Here is how I searched the 8 crystals of two elements for one with an electronic permittivity of 5.412, to within 0.100. Each electronic permittivity was calculated separately with revPBE in the unnamed plane-wave code.

Earlier calculations give the minimum direct gap for every candidate, and I have collected these in the following table.

```
candidate,structure,minimum direct gap (eV)
MgTe,NiAs type,1.8
CaTe,rock salt,2.7
CaSe,rock salt,3.1
HfO2,fluorite,3.8
HfO2,Pbca,4.0
Ta2O5,Cmmm,2.8
TiO2,P4_2/mnm,1.9
HfO2,P4_2/nmc,4.8
```

The choice was guided by earlier results for crystals of two elements, where those with a larger minimum direct gap mostly have a lower electronic permittivity. To begin with I took HfO2 (P4_2/nmc), which gave 5.016. The value fell short, so I went on to HfO2 (Pbca), whose minimum direct gap of 4.0 eV is smaller. It came out at 4.850. Against expectation, the value for HfO2 (Pbca) drifted away from the target, a sign that the minimum direct gap is not all that matters. I went on searching. Being too low, the result pointed to a crystal with a smaller minimum direct gap. That was HfO2 (fluorite), at 3.8 eV, with a result of 5.280. Since the result was below the target, I moved to CaSe, with a smaller minimum direct gap of 3.1 eV, and got 5.474. That makes this crystal the one being looked for, and the search stops here.